At which pressure does HfSeS (P-3m1) attain a mean nearest-neighbour distance of 2.5891 Å, within 0.0020 Å? PET-OMat-S+D3(BJ) calculations in UPET 0.3.1 address this. We considered exclusively the values 0, 2, 4 and 8 GPa.

Initially, at 0 GPa, the value is 2.6027 Å. Because pressure usually brings the atoms closer together, a result that is too high points to 4 GPa as the next setting. This run gives 2.5786 Å.

From a straight line through the two latest results, the target lies near 2.3 GPa. We use 2 GPa, the closest setting, and obtain 2.5899 Å. This lies within the tolerance of the target, so the search ends after three runs.